We looked for a crystal with a band gap of 2.733 eV, within 0.200 eV, among 13 crystals of space group Immm that contain chlorine. Each candidate was calculated in turn with PBEsol in VASP 6.6.1. The table below lists the mean atomic mass of the candidates, which was known before the search began.

\begin{tabular}{lr}
\hline
candidate & mean atomic mass (u) \\
\hline
K5Br2Cl3 & 46.2 \\
Ca2Hf2SnCl5 & 73.3 \\
Ag5Br2Cl3 & 80.6 \\
Rb2CdICl3 & 73.8 \\
Ag3SCl2 & 71.1 \\
Tl2BiAsCl8 & 81.4 \\
KIn2Cl3 & 62.5 \\
Ca2Hf2SiCl5 & 64.2 \\
Ca2Hf2GeCl5 & 68.7 \\
Rb5Br2Cl3 & 69.3 \\
Ba2Hf2SiCl5 & 83.7 \\
Sr2Hf2SiCl5 & 73.8 \\
Na5Br2Cl3 & 38.1 \\
\hline
\end{tabular}

Previous results had indicated that, among crystals of space group Immm that contain chlorine, a higher mean atomic mass usually meant a smaller band gap, and candidates were chosen with this in view.

Starting with Ba2Hf2SiCl5, the calculation gave 0.000 eV. The value lay below the target. The next candidate therefore had a lower mean atomic mass: KIn2Cl3, with 62.5 u, which gave 2.001 eV. Since the result was too low, the search moved to K5Br2Cl3, a crystal with a lower mean atomic mass of 46.2 u. Its value was 4.538 eV. At this stage the search was ended, having found no crystal that met the requirement. The guiding rule, applied to the results so far, called for a mean atomic mass between 46.2 u and 62.5 u. The untried candidates were examined and none lay within those bounds. KIn2Cl3 had given the nearest result, with 2.001 eV.